## The density of crystals that contain hafnium and the search for a target value

This section identifies which of 11 crystals that contain hafnium has a density of 6.789 g/cm³, within 0.300 g/cm³. We calculated candidates one by one with MACE-MPA-0 in MACE. The mean atomic mass of each candidate is known and given in the table.

| candidate | structure | mean atomic mass (u) |
|---|---|---|
| Hf3NbN4 | P4/mmm | 85.55 |
| YHfFe2Co2 | Imm2 | 82.83 |
| ZrHfW4 | F-43m | 167.51 |
| HfAl3 | I4/mmm | 64.86 |
| HfNiGe | half-Heusler | 103.27 |
| SrHfCO | R3m | 73.53 |
| HfMoO5 | I4mm | 50.63 |
| YZr3HfAlN2 | P3m1 | 74.51 |
| ZrHf2VN4 | P3m1 | 69.40 |
| CaHfTiSnO6 | F-43m | 48.11 |
| HfNbV2O8 | C2/m | 41.77 |

We guided the choice by a trend seen in earlier results for crystals that contain hafnium. Those with a higher mean atomic mass mostly show a higher density.

We began with HfMoO5, which gives 4.323 g/cm³.

To raise the result, we chose YZr3HfAlN2, whose mean atomic mass is higher (74.51 u). This gives 6.883 g/cm³.

This is the crystal that was sought.